We look for the share of P replaced by S that brings the lattice parameter b of Mg2Si2AsP3 (C2) to 5.7242 Å, allowing a tolerance of 0.0050 Å. The calculations use r2SCAN in the unnamed plane-wave code. Calculations are available only at 0, 4.17, 6.67 and 16.67 %, so the answer has to be one of these settings.

A first calculation at 16.67 % yields 5.6451 Å.

6.67 % comes next, because the first run sat at an extreme of the range and fell short. It gives 5.7269 Å.

Since this is within the tolerance of the target value, the search is complete after two runs.